Among 10 crystals that contain sodium, we seek one whose density is 2.7 g/cm³ within 0.2 g/cm³, calculating candidates one by one with PBE in the unnamed code. For each candidate, the mean atomic mass is available beforehand, as shown below.

```json
[
  {"candidate": "K3NaTe2", "structure": "R-3m", "mean atomic mass (u)": 65.91},
  {"candidate": "NaH", "structure": "P4/nmm", "mean atomic mass (u)": 12.00},
  {"candidate": "Na2Os", "structure": "P6/mmm", "mean atomic mass (u)": 78.74},
  {"candidate": "NaH6", "structure": "Pm-3m", "mean atomic mass (u)": 4.15},
  {"candidate": "Na3CuBi", "structure": "Pm-3m", "mean atomic mass (u)": 68.30},
  {"candidate": "NaSb2", "structure": "R-3m", "mean atomic mass (u)": 88.84},
  {"candidate": "Na3H2", "structure": "P-4m2", "mean atomic mass (u)": 14.20},
  {"candidate": "NaH", "structure": "R3m", "mean atomic mass (u)": 12.00},
  {"candidate": "KNa3Ge", "structure": "Pm-3m", "mean atomic mass (u)": 36.14},
  {"candidate": "NaBe5H", "structure": "P6/mmm", "mean atomic mass (u)": 9.87}
]
```

For crystals that contain sodium, previous results indicate that the density tends to be higher when the mean atomic mass is higher. This tendency informs which candidate is tried.

We begin with K3NaTe2, which gives 1.6 g/cm³. This is too low, so a crystal with a higher mean atomic mass is taken next: NaSb2, whose mean atomic mass is 88.84 u. It gives 4.6 g/cm³. Of the candidates not yet calculated, Na2Os, with a mean atomic mass of 78.74 u, lies nearest to the linear estimate of 74.32 u. It gives 6.9 g/cm³. Contrary to the rule of thumb, Na2Os has moved away from the target, and so the mean atomic mass cannot be the only factor. We carry on with the remaining candidates. The next candidate, Na3CuBi, has a lower mean atomic mass, namely 68.30 u, since the last result was too high. Its value is 2.7 g/cm³. The target of 2.7 g/cm³ is matched to within the tolerance, and the search among the crystals stops here.